The search covers 10 crystals of two elements, looking for a band gap of 2.8 eV within 0.2 eV, and each candidate is calculated individually with r2SCAN50 in VASP 6.6.1. The mean atomic mass is already known for every candidate and is listed below.

| candidate | mean atomic mass (u) |
|---|---|
| NaCl (rock salt) | 29 |
| CaSe (rock salt) | 60 |
| CdTe (zinc blende) | 120 |
| PbS (rock salt) | 120 |
| KBr (rock salt) | 60 |
| CdS (wurtzite) | 72 |
| NaI (zinc blende) | 75 |
| PbTe (rock salt) | 167 |
| MgTe (wurtzite) | 76 |
| CaS (rock salt) | 36 |

In earlier results for crystals of two elements, those with a higher mean atomic mass have mostly had a smaller band gap, and this guides the choice here.

1. For the first candidate, CdS, the calculated band gap is 4.8 eV.
2. Being too high, this calls for a candidate with a mean atomic mass that is higher. CdTe, at 120 u, gives 3.8 eV.
3. The result is too high, so a crystal whose mean atomic mass is higher comes next. That is PbTe (167 u), which gives 2.9 eV.

This is the crystal we were looking for, so the search stops here.